## Finding a suitable minimum direct gap among crystals of space group C2/c

This search looked for a crystal among 10 crystals of space group C2/c with a minimum direct gap of 1.61 eV, within 0.20 eV. The minimum direct gap was computed one candidate at a time, with HSE06@PBE in GPAW. The atomic positions and cell shapes came from an earlier relaxation with PBEsol. Before the search began, the mean atomic mass of each candidate was known. It is given below.

| candidate | mean atomic mass (u) |
|---|---|
| BiSbO4 | 66 |
| GaAuO3 | 63 |
| MgSe2O5 | 33 |
| LiInW2O8 | 51 |
| Au2GeO2 | 100 |
| ZnAg2C4S4N4 | 34 |
| CdSe2O5 | 44 |
| Al2Si2O7 | 20 |
| LaB3O6 | 27 |
| PdSeO4 | 42 |

Earlier results showed a trend for crystals of space group C2/c: those with a higher mean atomic mass mostly had a smaller minimum direct gap. This guided which candidate was tried.

The first candidate was LiInW2O8, with a calculated minimum direct gap of 5.01 eV.

Since the result was above the target, I moved to a higher mean atomic mass and took BiSbO4 (66 u). This gave 4.29 eV.

Because the result was too high, the search turned to a higher mean atomic mass. Au2GeO2, with a mean atomic mass of 100 u, gave 1.56 eV.

This was the crystal that was being looked for, so the search ended.